The task was to identify, among 10 crystals of 5 elements, a crystal with a minimum direct gap of 3.2 eV ± 0.2 eV. I calculated candidates one by one using HSE06@PBE in GPAW. The crystal structures were relaxed beforehand with PBE. For every candidate, the mean atomic mass was known beforehand. It is listed below.

```
candidate,structure,mean atomic mass (u)
ZrAlIn2BO6,R3m,41.33
KBe2BCl2O3,R32,20.76
Rb4Si2GeCS2,Cm,54.68
Mg2Cd2P2BrCl,C2,56.34
RbSrLaMoO6,F-43m,50.39
BaSrZrSnO6,I-4,53.09
Ge3PbTe2SeS,Pm,98.92
Y2AlGa2InN6,P1,45.26
Mg4Zr2SiSnN8,P1,33.66
BaNaHfBiO6,F-43m,64.38
```

Earlier results for crystals of 5 elements show that those with a higher mean atomic mass mostly have a smaller minimum direct gap. I use this to guide the choice.

1. I began with Rb4Si2GeCS2, whose minimum direct gap I calculated as 1.7 eV.
2. To bring the value up, I picked Mg4Zr2SiSnN8, with a lower mean atomic mass (33.66 u), and got 3.8 eV.
3. The two latest results, joined by a straight line, point to a mean atomic mass of roughly 39.67 u. I chose ZrAlIn2BO6, whose mean atomic mass of 41.33 u is closest, and got 3.3 eV.

That matches the target of 3.2 eV within the tolerance, so this is the crystal I was after.